# Which of the crystals of four elements has the wanted effective electron mass

Among 11 crystals of four elements, we look for one with an effective electron mass of 0.96 mₑ ± 0.04 mₑ. Candidates are calculated one by one with r2SCAN in the unnamed plane-wave code.

Known band gaps of the candidates, from earlier calculations:

\begin{tabular}{lrr}
\hline
candidate & structure & band gap (eV) \\
\hline
SrPtS2O & Cmcm & 0.5 \\
LiCSN & R3m & 4.8 \\
YScAlN3 & C2/c & 1.0 \\
AlInC3N6 & R3c & 2.9 \\
AlGaAu2O4 & R-3m & 0.5 \\
LuYIn2O6 & Imm2 & 2.7 \\
YScSi2O7 & C2/c & 5.0 \\
AlCd2AuSe4 & I-42m & 0.7 \\
Mg2ZnCdO4 & P4/mmm & 0.9 \\
ZnAu2SiS4 & I-42m & 0.8 \\
GaIn2Cu3O6 & C2/m & 0.8 \\
\hline
\end{tabular}

Guide: among crystals of four elements, earlier results link a larger band gap with a larger effective electron mass in most cases. The first candidate is YScAlN3. Its effective electron mass comes out as 0.34 mₑ. Too low, so next a crystal with a larger band gap: LuYIn2O6, at 2.7 eV. It gives 0.38 mₑ. The result is below the target. A larger band gap is needed, so LiCSN (4.8 eV) comes next and gives 1.23 mₑ. Since the value is too high, the next candidate has a smaller band gap: AlInC3N6, with 2.9 eV. Result: 0.95 mₑ. The search is over: this is the crystal sought. Total: four runs.